Which of 14 crystals of space group Cmmm that contain oxygen reaches a bulk modulus of 274.2 GPa, within 7.0 GPa? We compute candidates one by one using PET-MAD-S 1.6 in UPET 0.3.1.

Earlier calculations supply the volume per atom of the candidates. They appear in the following table.

| candidate | volume per atom (Å³) |
|---|---|
| W2MoS3O6 | 18.148 |
| VGaO4 | 9.832 |
| IrWO4 | 11.014 |
| WSiO4 | 9.299 |
| WGeO4 | 10.197 |
| BiVO4 | 12.774 |
| TiSO4 | 10.018 |
| TaWO4 | 11.377 |
| W3S7O2 | 24.264 |
| InSbS2O2 | 17.391 |
| NbWO4 | 11.358 |
| SiGeO4 | 8.537 |
| Sr4RuMoO8 | 13.799 |
| Cr2MoO9 | 13.360 |

Within crystals of space group Cmmm that contain oxygen, earlier results show that a larger volume per atom mostly means a lower bulk modulus. The search relies on this rule for these crystals only.

The calculation for BiVO4, our first pick, gives 156.6 GPa.

Since the value is too low, we try SiGeO4, which has a smaller volume per atom (8.537 Å³). Result: 267.3 GPa.

This crystal fits 274.2 GPa, so the search closes after two runs.